**Screening crystals with the cubic perovskite structure for a set value of minimum direct gap**

Goal: find which of 11 crystals with the cubic perovskite structure has a minimum direct gap of 5.6 eV, within 0.2 eV. Candidates are calculated one at a time with HSE06@PBE in GPAW 26.7.0. The crystal structures were relaxed beforehand with r2SCAN. The candidates and their known mean atomic masses are listed below.

```
candidate  mean atomic mass (u)
BaSnO3                     60.8
NaGeI3                     95.3
HfSnO3                     69.0
CaSnO3                     41.4
NaCdCl3                    48.4
RbPbCl3                    79.8
CsCdF3                     60.5
SrZrO3                     45.4
KCdF3                      41.7
KTaO3                      53.6
SrHfO3                     62.8
```

In earlier results for crystals with the cubic perovskite structure, the minimum direct gap is mostly smaller where the mean atomic mass is higher. This is used to pick candidates.

The first candidate is NaGeI3, with a minimum direct gap of 0.6 eV. Since the value is too low, we pick KTaO3, whose mean atomic mass is lower at 53.6 u. The result is 4.5 eV. A linear estimate from the last two results places the target near a mean atomic mass of 41.8 u. The closest remaining candidate is KCdF3, at 41.7 u, which gives 7.0 eV. A straight line through the last two results meets the target at a mean atomic mass of about 48.4 u, so we calculate NaCdCl3, the nearest remaining at 48.4 u, and get 4.0 eV. A straight line through the last two results puts the target at a mean atomic mass of about 44.8 u. Of the remaining candidates, SrZrO3 comes nearest (45.4 u) and gives 5.6 eV. This crystal is therefore the one looked for. Search complete after five runs.